The task here is to find the pressure at which the effective electron mass of ZnCO3 (R-3c) comes to 0.73 mₑ, within 0.01 mₑ. We answer it by calculation with PBE in CP2K. We are restricted to the settings 0, 5, 10, 15 and 20 GPa, since these are the only ones for which calculations can be run.

The search starts at 10 GPa, where the calculation gives 0.71 mₑ. The result falls short of the target. One run cannot show the direction, so we try 5 GPa as well and obtain 0.69 mₑ.

A straight line through the last two runs reaches the target at about 15.0 GPa. The nearest setting available is 15 GPa, which gives 0.73 mₑ. This is close enough to the target, and no further run is needed.